I searched for the biaxial strain in the (100) plane at which the maximum zone-centre phonon frequency without LO shift of B3PN2 (Imm2) comes to 962.8 cm⁻¹, with a tolerance of 5.0 cm⁻¹, running SOGGA11 in VASP. My runs are limited to 0, +1.2, +2.4 and +3.6 %, with nothing in between.

I started at +3.6 % and got 896.9 cm⁻¹. A run at one limit of the range gave a value that is too low. The search can only move inward from there. Next comes +2.4 %, with a result of 927.6 cm⁻¹. Linearly, the last two runs point to about +1.0 %. I used +1.2 %, the nearest available setting, which comes out at 960.9 cm⁻¹. That meets the target within the tolerance, after three runs.